Films with (11-20) faces that contain tellurium: a search on minimum direct gap

This page tracks a search among 12 films with (11-20) faces that contain tellurium. The goal is a minimum direct gap of 0.827 eV, give or take 0.060 eV. Candidates are calculated one by one with PBEsol in VASP.

Earlier calculations cover the mean nearest-neighbour distance of each candidate. The values are collected in this table.

\begin{tabular}{lrrr}
\hline
candidate & crystal structure & film & mean nearest-neighbour distance (Å) \\
\hline
Cd4Te2SeS(11-20) & R3m & 11.0 Å & 2.6296 \\
CdHg2Te3(11-20) & P3m1 & 9.2 Å & 2.7660 \\
Zn5Te4Se(11-20) & R3m & 6.4 Å & 2.5313 \\
Cd5TeS4(11-20) & R3m & 4.2 Å & 2.4811 \\
MgCd2Te2Se(11-20) & P3m1 & 4.5 Å & 2.6349 \\
HgPbTeS(11-20) & R3m & 9.6 Å & 2.6498 \\
Zn4CdTe2Se3(11-20) & R3m & 4.2 Å & 2.4499 \\
InAuTe2(11-20) & P3m1 & 4.5 Å & 2.6701 \\
Zn2TeS(11-20) & R3m & 4.0 Å & 2.3293 \\
MgCdTe2(11-20) & P3m1 & 9.2 Å & 2.7513 \\
ZnCd2Te2Se(11-20) & P3m1 & 6.6 Å & 2.5997 \\
Ge4SnTe4S(11-20) & R3m & 6.3 Å & 2.6297 \\
\hline
\end{tabular}

The choice is guided by earlier results for films with (11-20) faces that contain tellurium. They show that a larger mean nearest-neighbour distance mostly comes with a smaller minimum direct gap.

We start with MgCdTe2(11-20). The result is 2.057 eV. Too high. We move to a larger mean nearest-neighbour distance and try CdHg2Te3(11-20) (2.7660 Å). The result is 0.827 eV. This is the crystal the search was after. It took two runs to find it.